# Finding a crystal with a chosen basal-plane lattice thermal conductivity at 300 K among crystals of space group P-4m2

To find which of 9 crystals of space group P-4m2 has a basal-plane lattice thermal conductivity at 300 K of 71.50 W/(m K) within 3.00 W/(m K), candidates are calculated one at a time with PBEsol in GPAW.

Earlier calculations give the Debye temperature of each candidate, as listed below.

```
candidate  elastic Debye temperature (K)
CdZnS2                            275.69
Si3Ge                             518.63
TiSnC2                            427.34
Al2SbP                            364.68
MgCdS2                            261.72
MgCdTe2                           169.01
MgCdSe2                           204.25
Si7Sn                             494.80
ZnBeS2                            475.37
```

Earlier results for crystals of space group P-4m2 show that those with a higher Debye temperature mostly have a higher basal-plane lattice thermal conductivity at 300 K. This guides the choice of the next candidate.

Starting with Si7Sn, the basal-plane lattice thermal conductivity at 300 K comes out at 40.61 W/(m K). The value falls short of the target. Next is Si3Ge, which has a higher Debye temperature (518.63 K), and it gives 71.94 W/(m K). This is the crystal the search was looking for, found after two runs.